Screening of crystals of space group R-3m that contain oxygen for a target value of minimum direct gap

For 10 crystals of space group R-3m that contain oxygen, the task is to find one whose minimum direct gap equals 6.501 eV within 0.100 eV, by calculating the minimum direct gap of single candidates in SIESTA 5.4.2 with PBE+D3. Values of volume per atom from earlier calculations are given for all candidates in the following table.

```
candidate  volume per atom (Å³)
NaLaO2                     16.2
Bi2SeO2                    20.7
KBiO2                      17.9
NaAlO2                      9.5
Bi2SO2                     19.8
MgZnO2                      9.7
InCuO2                     14.3
RbLaO2                     19.8
KLaO2                      18.6
LiAlO2                      8.1
```

The choice of candidates is guided by earlier results for crystals of space group R-3m that contain oxygen, in which a larger volume per atom mostly goes with a smaller minimum direct gap.

The search begins with InCuO2, giving 0.519 eV.

To bring the value up, the next pick had a smaller volume per atom. It was LiAlO2, whose volume per atom was 8.1 Å³, and the result was 6.439 eV.

The target of 6.501 eV is thereby met within the tolerance, and this crystal is identified as the one sought.